Among 10 crystals of three elements, we look for one whose minimum direct gap comes to 3.51 eV, with a tolerance of 0.10 eV. We compute the minimum direct gap candidate by candidate, using optB88-vdW in SIESTA.

Earlier calculations supply the formation energy for all candidates, and I list them here.

```
candidate         structure  formation energy (eV/atom)
LaGaO3     cubic perovskite                     -2.9296
Hf3Ge3N8               Imm2                     -0.9707
GeC3O8                   C2                     -1.2051
LiAlO2                 P3m1                     -2.8138
LaAlO3                 R-3c                     -3.6806
Cd3Se2S               I-4m2                     -0.6696
YGaN2                  R-3m                     -1.1562
CdSnO3                 C2/m                     -1.5202
Al3B5N8                Imm2                     -1.0868
GaInSe2               P-6m2                     -0.5655
```

Earlier results for crystals of three elements show that those with a higher formation energy mostly have a smaller minimum direct gap. I use this to guide the choice.

The first candidate is Cd3Se2S, and its minimum direct gap is 0.64 eV.

The value falls short of the target. We therefore try LaGaO3, which has a lower formation energy of -2.9296 eV/atom, and obtain 3.51 eV.

This matches 3.51 eV within the tolerance, so the search ends here after two runs.